The aim is to find the biaxial strain in the (0001) plane that brings the volume per atom of In4SbAs3 (P3m1) to 31.97 Å³ within 0.07 Å³, using PBE calculations performed in CP2K. The available runs are restricted to the settings -1.6, -0.8, 0, +0.8 and +1.6 %.

A first calculation at 0 % gives 31.63 Å³. As the current value is too low and stretching a crystal usually gives it more volume, the search moves to +1.6 %. The result there is 32.36 Å³. A straight line through the last two runs reaches the target at about +0.75 %. The nearest available setting is +0.8 %, which gives 31.99 Å³. With this result the target of 31.97 Å³ is met within the tolerance, and the search ends.